Which of 9 crystals of space group R-3m has an effective electron mass of 0.261 mₑ, to within 0.030 mₑ? To answer this, the effective electron mass is calculated with r2SCAN in VASP 6.6.1 for one candidate at a time. The structures used here are those obtained from a previous relaxation with PBE.

Earlier calculations provide the minimum direct gap for every candidate, as given in the following table.

```
candidate,minimum direct gap (eV)
Ag2ICl,1.15
BaMgC2O6,4.78
Sr2SO,3.32
Sr2SeO,2.82
NaLiAs2F12,5.65
CsNaF2,6.24
Sr2TeO,1.56
Mg2Zn3O5,2.28
Zr3Hf2O10,4.16
```

Previous results for crystals of space group R-3m indicate that the effective electron mass is mostly larger where the minimum direct gap is larger. This relation informs the selection. Ag2ICl is calculated first and gives 0.230 mₑ. Being too low, this value points to a crystal with a larger minimum direct gap. Mg2Zn3O5, with 2.28 eV, is calculated next and gives 0.281 mₑ. This crystal is therefore the one sought, and the search ends.